The question is which of 12 crystals that contain aluminium has a maximum zone-centre phonon frequency without LO shift of 719.5 cm⁻¹, to within 20.0 cm⁻¹. The maximum zone-centre phonon frequency without LO shift is calculated for one candidate at a time with MACE at the MACE-MPA-0+D3(BJ) level. Earlier calculations give the bulk modulus of each candidate, as listed in the table below.

```
candidate   structure  bulk modulus (GPa)
AlIn2AsP2        P3m1               74.51
ScAl2InS6          Cm               61.20
Al5SbAs4          R3m               82.69
ScAl3O6            R3              212.10
Al2GaInSb4       Pmm2               54.48
HfZnAl2N4          Pm              173.04
Sc2Al2InN5        R3m              221.12
Al4SbAsP2       P-42m               87.51
Al5GaAs4P2         Cm               91.14
AlIn2Se3           P1               24.09
AlInO3            R3c              173.43
AlGa3In2N6         Cm              153.40
```

For crystals that contain aluminium, previous results indicate that the maximum zone-centre phonon frequency without LO shift tends to be higher when the bulk modulus is higher. This tendency informs which candidate is tried. For AlInO3, the first crystal calculated, the maximum zone-centre phonon frequency without LO shift is 673.0 cm⁻¹. As the result falls short of the target, the next candidate should have a higher bulk modulus. ScAl3O6, with 212.10 GPa, yields 725.5 cm⁻¹. This is the crystal that was sought, and the search ends after two runs.